**Screening crystals that contain gallium for a chosen effective electron mass**

Our goal is a crystal with an effective electron mass of 0.22 mₑ, allowing 0.01 mₑ either way. There are 12 crystals that contain gallium to choose from, and each calculation, done with r2SCAN+rVV10 in the unnamed plane-wave code, covers one of them. The table below lists the band gap of each candidate, known from earlier calculations.

| candidate | structure | band gap (eV) |
|---|---|---|
| AlGa2BN4 | Cm | 3.34 |
| LaGaB2O6 | R3 | 4.43 |
| Al3GaInSb5 | R3m | 0.49 |
| LaGa2BiO6 | I-42m | 2.90 |
| AlGaAg2S4 | Ama2 | 0.61 |
| GaB2N3 | Fmm2 | 3.32 |
| AlGaBi2O6 | R3 | 3.45 |
| YGa2N3 | P-3m1 | 1.57 |
| AlGa2InO6 | R3 | 3.47 |
| AlGa2N3 | Fmm2 | 1.57 |
| GaB2PN2 | Amm2 | 1.20 |
| Y3GaInN5 | R3m | 1.65 |

Among crystals that contain gallium, a larger band gap has mostly gone with a larger effective electron mass in earlier results, which tells us where to look.

1. We start with Y3GaInN5, which gives 0.46 mₑ.
2. Too high a result points to a smaller band gap, and Al3GaInSb5, at 0.49 eV, is calculated next, yielding 0.07 mₑ.
3. The last two results define a straight line that meets the target at a band gap of around 0.94 eV. The nearest remaining crystal is GaB2PN2 (1.20 eV), which gives 0.39 mₑ.
4. From the last two results, a straight line points to a band gap of about 0.82 eV. Among those left, AlGaAg2S4 is closest with 0.61 eV. The calculation gives 0.23 mₑ.

This crystal meets the target, and we have found it after four runs.